Finding the pressure that gives WGePbO6 (P2) a chosen volume per atom

This section searches for the pressure that gives WGePbO6 (P2) a volume per atom of 18.5 Å³, within 0.2 Å³, using PET-OMAD-S in UPET 0.3.1. Calculations are available only at the following settings: 0, 0.5, 1 and 2 GPa.

The first run, at 0 GPa, gives 20.6 Å³. The current value is too high. Since pressure lowers the volume per atom, the next setting has to lie on the side that corrects this, which is 1 GPa. It gives 18.5 Å³. The result is within the tolerance, which ends the search.